Our aim was to locate the pressure at which GaInSb2 (P3m1) has a volume per atom of 28.366 Å³, allowing a deviation of 0.100 Å³, and we did this through a series of r2SCAN+D3(BJ) calculations in GPAW 26.7.0. The set of settings we were able to run comprises 0, 1.5, 3, 4.5 and 6 GPa and nothing else.

At 4.5 GPa, the first calculation returned 28.984 Å³. The value obtained so far was too high, and since pressure lowers the volume per atom, the search moved to 6 GPa, which gave 28.396 Å³. The result matches the target of 28.366 Å³ within the tolerance, and with two runs made the search was finished.